We run MACE with MACE-MPA-0 at several values of the biaxial strain in the (0001) plane until the mean nearest-neighbour distance of Nb6CN2 (P-3m1) lies within 0.0008 Å of 2.1749 Å. Runs are possible only at -3, -2, -1 and 0 %, and the search therefore stays within this set.

We begin with a run at 0 %. It gives 2.1810 Å.

The current value is too high. Since stretching a crystal usually moves its atoms apart, the search moves to -1 %, which gives 2.1748 Å. The value falls within the tolerance. We stop the search.